Our aim is to tune the pressure until the lattice parameter c of AlAgTe2 (I-42d) equals 11.74 Å within 0.02 Å, with every step computed using PBEsol in Quantum ESPRESSO. For this question we are restricted to runs at 0, 1.5, 3 and 4.5 GPa.

A first calculation at 0 GPa returns 12.10 Å.

The result up to this point is too high. It is known that pressure usually shortens the lattice parameters, so the setting has to be shifted accordingly, and with 1.5 GPa the calculation gives 11.97 Å.

The linear estimate based on the two most recent runs is about 4.2 GPa. Since 4.5 GPa is the nearest setting available, we calculate there and find 11.75 Å.

Since this is within the tolerance, no further runs are needed, and the search ends after three runs.